The aim was to find the biaxial strain in the (0001) plane at which TiReMo2S8 (P3m1) has a maximum atomic spin moment of 0.089 μB, to within 0.020 μB, using PBE+D3(BJ) calculations in GPAW 26.7.0. The available runs are restricted to 0, +1, +2 and +3 %, and intermediate settings were not computed.

A first calculation at 0 % yields 0.447 μB. With the first run at an extreme setting giving too high a value, there was only one way to go, and +2 % was run next, giving 0.393 μB.

Since the value moved toward the target without reaching it, we went on to +3 %, which yields 0.078 μB. This is within the tolerance, which ends the search after three runs.

For reference, the runs just described are summarised below in the order in which they were performed.

```
strain (%)  max. spin moment of an atom (μB)
0                                      0.447
2                                      0.393
3                                      0.078
```